At which biaxial strain in the (0001) plane does In4Se3S (P3m1) have an in-plane stress of −1.27 GPa, to within 0.10 GPa? Calculations with PBE+D3(BJ) in GPAW are used to answer this. At present, the calculations can be carried out at -1.5, -0.75, +0.75 and +1.5 % only.

A first run at +1.5 % comes out at 1.12 GPa. Our value at this stage is too high, and more stretching needs more tensile stress. The next setting is therefore +0.75 %, with a result of 0.58 GPa. Next, −1.5 % is chosen as the setting nearest to −1.82 %, where a straight line through the last two runs meets the target. It gives −1.28 GPa. Being within the tolerance, this result concludes the search.